For ZnCu2SnO4 (P-3m1), the biaxial strain in the (0001) plane was sought at which the calculated volume per atom equals 12.791 Å³ within 0.020 Å³. All runs used PBEsol in VASP 6.6.1. Runs are restricted to -2.4, -1.6, -0.8 and 0 %.

Starting at -2.4 %, the calculation yields 12.652 Å³. It is known that stretching a crystal usually gives it more volume. With the current value too low, -1.6 % is chosen next and yields 12.789 Å³. That is close enough to 12.791 Å³, and the search concludes after two runs.